# Screening crystals of space group P-3m1 for a target bulk modulus

Which of 11 crystals of space group P-3m1 has a bulk modulus of 140 GPa, to within 10 GPa? I answer it with MACE-MPA-0 in MACE, one candidate after another. Earlier calculations give the mean nearest-neighbour distance for each candidate, listed below.

\begin{tabular}{lr}
\hline
candidate & mean nearest-neighbour distance (Å) \\
\hline
Au3PdSn4 & 2.813 \\
In2Au2Sn & 2.861 \\
Gd2O3 & 2.322 \\
HfNbC2 & 2.318 \\
CoNiTe4 & 2.578 \\
Hf5TiC2N4 & 2.250 \\
YSc2BiO6 & 2.128 \\
Li6NCl3 & 2.271 \\
TiNbN2 & 2.162 \\
AuRhSn2 & 2.730 \\
Cr2Mo2CN3 & 2.093 \\
\hline
\end{tabular}

Earlier results for crystals of space group P-3m1 show that those with a larger mean nearest-neighbour distance mostly have a lower bulk modulus, and I use that to guide the choice.

The first candidate is CoNiTe4, with a bulk modulus of 48 GPa. The value is too low. Next is HfNbC2, with a smaller mean nearest-neighbour distance of 2.318 Å, and it gives 241 GPa. That is too high, so I take a crystal with a larger mean nearest-neighbour distance next: Gd2O3, whose mean nearest-neighbour distance is 2.322 Å. It gives 139 GPa. It falls within the tolerance, so this crystal is the one, found after three runs.